Our target is an ionisation energy of 4.81 eV, with a tolerance of 0.04 eV. The candidates are 13 sheets that contain tellurium. We compute their ionisation energies one by one with PBE+D3(BJ) in VASP.

Before starting, we collect the band gap of each candidate. These results come from earlier calculations and appear in the table below.

| candidate | form | band gap (eV) |
|---|---|---|
| MnBiSbTe4 | single layer | 0.42 |
| As2Te3 | 4 layers | 0.43 |
| Bi2TeSe2 | parallel, Se over Se | 0.91 |
| Sb6Te8S | single layer | 0.64 |
| Bi4AsTe4Cl | single layer | 0.29 |
| Sc4Te3Se3 | single layer | 0.54 |
| Re3Te2Se2Br | single layer | 0.71 |
| In2Te5 | 2 layers | 0.89 |
| Bi4Te3S3 | 2 layers | 0.37 |
| BiSbTe3 | 3 layers | 0.34 |
| NaSbTeSe | 2 layers | 0.19 |
| BiSb3Te6 | 3 layers | 0.30 |
| Sc2Te3 | single layer | 0.41 |

Earlier results for sheets that contain tellurium show a trend. Those with a larger band gap mostly have a higher ionisation energy. We use this to guide the choice.

A first calculation for Re3Te2Se2Br yields an ionisation energy of 5.75 eV. The last result lies above the target. We pick NaSbTeSe, since its band gap of 0.19 eV is smaller. Its result is 4.67 eV. The linear estimate gives a band gap of 0.26 eV. The best match left is Bi4AsTe4Cl, at 0.29 eV. The calculation gives 4.88 eV. Consider the range that the search rule and the earlier results allow. The wanted band gap lies between 0.19 eV and 0.29 eV. We check the untried candidates against this range. None of them falls inside it. The best result remains 4.88 eV, obtained for Bi4AsTe4Cl.